This search looks for the biaxial strain in the (001) plane that brings the mean nearest-neighbour distance of Zn5SeS4 (I-4m2) to 2.351 Å, with a tolerance of 0.001 Å, using PBEsol calculations run in VASP. Only the settings -2.4, -1.2, 0, +1.2 and +2.4 % were available for the runs.

A first calculation at 0 % gives a value of 2.336 Å. With the value too low, the choice of the next setting follows from the fact that stretching a crystal usually moves its atoms apart. Accordingly, +1.2 % is tried next, and it yields 2.343 Å. Drawing a straight line through the two most recent points gives roughly +2.6 % for the target. The closest setting we can use is +2.4 %, and it yields 2.351 Å. The result is close enough to the target of 2.351 Å, and the search stops after three runs.